## Matching a target density within a set of crystals of space group P6_3/mmc

Using PET-OMat-S in UPET, we work through 11 crystals of space group P6_3/mmc, one at a time, in search of a density of 6.79 g/cm³ within 0.10 g/cm³. The mean atomic mass of each candidate is already known and appears in the following table.

```
candidate	mean atomic mass (u)
TiRuSn	89.22
MnZn3	62.77
NiAgO2	49.64
Ni3Mo2P	66.49
Nb2VC	62.19
CrN	33.00
Nb2Al3Pt	76.97
ZrMn2	67.03
TiC	29.94
Au3Sn	177.41
Mn2Mo	68.61
```

Earlier results for crystals of space group P6_3/mmc show that those with a higher mean atomic mass mostly have a higher density. This guides the choice of candidates.

1. We calculate Nb2Al3Pt first and obtain 8.06 g/cm³.
2. We continue with Nb2VC, whose mean atomic mass is lower at 62.19 u, because the last result is too high. This yields 7.10 g/cm³.
3. Since the result is too high, the next candidate has a lower mean atomic mass. We choose CrN (33.00 u) and obtain 6.77 g/cm³.

The result matches the target within the tolerance, which identifies this crystal as the one sought.